The question for PbTe (zinc blende) is at which pressure its density reaches 10.3 g/cm³, within 0.4 g/cm³. We answer it with r2SCAN calculations in the unnamed plane-wave code. The calculations can only be run at the following settings: -2, -1, 0, 3, 7, 15, 30, 50, 75 and 100 GPa.

The first run, at 100 GPa, gives 12.5 g/cm³. As pressure raises the density, and the present value is too high, the search moves towards 30 GPa. With this setting we obtain 9.0 g/cm³.

A linear estimate based on the last two runs places the target at roughly 56.0 GPa. At 50 GPa, the closest setting we can use, the result is 10.3 g/cm³. With this value inside the tolerance, the search is complete after three runs.